# Which of the crystals of space group R3m reaches a target Young's modulus

Candidates from a set of 10 crystals of space group R3m are calculated one at a time with MACE-MPA-0 in MACE 0.3.16, until one shows a Young's modulus of 97 GPa within 3 GPa.

For each candidate, the volume per atom is known from earlier calculations and appears in the table below.

| candidate | volume per atom (Å³) |
|---|---|
| Li4In2CoCu | 15.6 |
| Al2CoCu | 13.3 |
| YTlSeS | 28.3 |
| BeGeAsP | 18.9 |
| TiVC | 12.0 |
| In2AsP | 28.1 |
| ZnGeN2 | 12.1 |
| Mn2Hg2SeS3 | 25.6 |
| Al2Ga2InSb5 | 31.0 |
| Mg2Zn2HgO5 | 13.3 |

We rely on earlier results for crystals of space group R3m, in which a larger volume per atom mostly accompanies a lower Young's modulus, to select among the candidates. We start with Mn2Hg2SeS3, whose Young's modulus comes out at 32 GPa. Since the result is too low, the next candidate has a smaller volume per atom. For Li4In2CoCu (15.6 Å³), we obtain 72 GPa. This is too low, so we turn to a crystal with a smaller volume per atom: TiVC, with 12.0 Å³, gives 95 GPa. With this result, the search finds the crystal that matches the target of 97 GPa.